Target: a mean nearest-neighbour distance of 2.640 Å for LiYCu4 (F-43m), within 0.002 Å. Variable: strain along [110] under uniaxial stress. Method: MACE-MPA-0 in MACE 0.3.16. The set of possible settings is fixed. It consists of -2.25, -1.5, -0.75 and 0 %.

The first run is at -0.75 %. It gives 2.663 Å. Because stretching a crystal usually moves its atoms apart and the current value is too high, the next setting to try is -1.5 %. This yields 2.651 Å.

A straight line through the last two runs reaches the target at about -2.19 %. The nearest available setting is -2.25 %. It gives 2.639 Å. The result is close enough to the target 2.640 Å. No further run is needed.